Among 14 crystals that contain phosphorus, one with a band gap of 6.9 eV is sought. The tolerance is 0.2 eV. Calculations use r2SCAN in the unnamed code and cover one candidate per run. Earlier calculations give the mean nearest-neighbour distance for every candidate. The table lists them.

| candidate | mean nearest-neighbour distance (Å) |
|---|---|
| GaIn6P7 (R3) | 2.49 |
| LuPO4 (I4_1/amd) | 1.66 |
| In6Sb3PN2 (Cm) | 2.43 |
| Zn2Sn2Sb3P (C2) | 2.53 |
| GaIn3P4 (P3m1) | 2.48 |
| In6Sb3As2P (Cm) | 2.67 |
| GaIn2AsP2 (Cm) | 2.45 |
| ScPO4 (I4_1/amd) | 1.64 |
| ZnSnSbP (Cc) | 2.49 |
| GaIn5P6 (P3m1) | 2.51 |
| In2BAsP2 (Cm) | 2.21 |
| Al6SbAsP4 (C222) | 2.41 |
| Ba3ZnP2O (P4/mmm) | 2.49 |
| Ga2In2AsP3 (R3m) | 2.42 |

For crystals that contain phosphorus, earlier results link the mean nearest-neighbour distance to the band gap. A larger mean nearest-neighbour distance mostly means a smaller band gap. Candidates are chosen accordingly. ZnSnSbP is calculated first. It gives 0.5 eV. The value lies below the target. So the next candidate should have a smaller mean nearest-neighbour distance. LuPO4 is chosen, at 1.66 Å. Its result is 6.9 eV. Its value meets the target of 6.9 eV within the tolerance. The search stops with this crystal.